For MoP (WC type), the biaxial strain in the (0001) plane giving a maximum zone-centre phonon frequency without LO shift of 409.5 cm⁻¹ within 0.9 cm⁻¹ is located by calculations with PBE in GPAW 26.7.0. Calculations are available only at the following settings: -2.4, -1.6, -0.8 and 0 %.

The search starts at 0 %, with a result of 398.7 cm⁻¹. The first run used the extreme setting at one end of the available range, and its value was already too low. Only settings on one side of it could therefore raise the value, and the next run used -1.6 %, which gave 409.4 cm⁻¹. This lies within the tolerance of the target value, and the search ends here.